Selection of a crystal with a target electron affinity from single layers

An electron affinity of 3.658 eV, within 0.080 eV, is the target of this search among 14 single layers. For each candidate, the electron affinity is obtained from a separate PBEsol calculation in SIESTA. Below, each candidate is listed with its band gap from earlier calculations.

| candidate | band gap (eV) |
|---|---|
| InS | 1.959 |
| BiSb3Te2Se2S2 | 0.668 |
| YCl3 | 4.923 |
| Al2SeS | 1.988 |
| ZrSn2S6 | 0.823 |
| GaSe | 2.149 |
| Bi4Sb2Te3S6 | 0.688 |
| CrCoS2Br2 | 0.000 |
| Ge2TeSe | 0.873 |
| NbS2I2 | 1.353 |
| Bi3SbTe6 | 0.897 |
| ZrS2 | 0.995 |
| Si5C3 | 1.186 |
| Bi2Te2S | 0.902 |

Among single layers, earlier results show that the electron affinity is mostly smaller where the band gap is larger. The candidates are chosen with this in mind.

A first calculation is made for BiSb3Te2Se2S2, yielding 4.559 eV.

This result is above the target, so a crystal with a larger band gap is taken next: Al2SeS, whose band gap is 1.988 eV. It gives 3.978 eV.

From the last two results, a linear estimate points to a band gap of roughly 2.715 eV. Among those left, GaSe is closest with 2.149 eV. It returns 3.628 eV.

With this result inside the tolerance, the crystal is identified as the one sought, after three runs.